Which of 12 crystals that contain nickel has a maximum atomic spin moment of 3.8 μB, to within 0.1 μB? The maximum atomic spin moment is calculated with RPBE in SIESTA 5.4.2, one candidate at a time. Relaxation of the structures was done first, with PBE.

Values of density of states near the Fermi level for the candidates come from earlier calculations and are given below.

```
candidate     structure  DOS within 0.2 eV of the Fermi level (states/eV per atom)
Co3NiCu2             Cm                                                      0.987
FeNi               P4mm                                                      0.748
Fe2CoNi            Pmmm                                                      0.991
Ni2Cu            I4/mmm                                                      1.433
FeNiC2O6            R-3                                                      0.463
NbCo2Ni            Pmm2                                                      0.880
Fe3Co2Ni           Cmmm                                                      0.929
MnFeNi3Pt3        P-4m2                                                      0.609
Ga2Fe3Co3Ni2       P4mm                                                      0.720
TaCo2Ni            Pmm2                                                      0.827
FeCoNi3Pt3        P-4m2                                                      1.148
MnCo2Ni            Pmm2                                                      1.394
```

Among crystals that contain nickel, a higher density of states near the Fermi level has mostly gone with a smaller maximum atomic spin moment in earlier results. The search uses this as a guide, within crystals that contain nickel.

MnCo2Ni is calculated first and gives 2.7 μB.

Since the value is too low, Fe2CoNi is chosen for its lower density of states near the Fermi level of 0.991 states/eV per atom. Its result is 2.7 μB.

Below the target, so the search moves to a lower density of states near the Fermi level. Ga2Fe3Co3Ni2, with 0.720 states/eV per atom, gives 2.9 μB.

Too low. The next candidate should have a lower density of states near the Fermi level, so FeNiC2O6 (0.463 states/eV per atom) is tried. It gives 3.8 μB.

The crystal matches the target of 3.8 μB, so no further crystals need checking.